**Crystals that contain gallium: selection by band gap**

The search covers 12 crystals that contain gallium, with the goal of a band gap of 1.26 eV to within 0.07 eV. Candidates are calculated one by one with PBEsol+D3(BJ) as implemented in GPAW 26.7.0. The crystal structures were relaxed beforehand with a different method, r2SCAN.

The mean atomic mass of each candidate is already known and is listed in the table below.

```
candidate        structure  mean atomic mass (u)
AlGa2In3P6              Cm                  58.1
Ga2AsP                 R3m                  61.3
Ga2O3                 R-3c                  37.5
GaN            zinc blende                  41.9
ZnGa4CdSe8              C2                  77.7
GaAs           zinc blende                  72.3
Al3GaIn2As3P3           Cm                  58.2
Al2Ga2InP5              Cm                  46.3
AlGaIn2As4           P-42m                  78.3
AlGa2In2P5            C222                  55.1
Ga2BiSb              P-4m2                 117.5
LiGaPb2O6            P-31m                  58.7
```

In earlier results for crystals that contain gallium, those with a higher mean atomic mass mostly had a smaller band gap. The search relies on this trend when choosing candidates. The first candidate is Ga2BiSb, whose band gap comes out as 0.00 eV. The value falls short of the target. The next choice is AlGaIn2As4, which has a lower mean atomic mass of 78.3 u, and the calculation gives 0.22 eV. The result lies below the target, so the search turns to AlGa2In2P5, whose mean atomic mass of 55.1 u is lower. Its calculated value is 1.25 eV. That result is within the tolerance, so this is the crystal that was sought.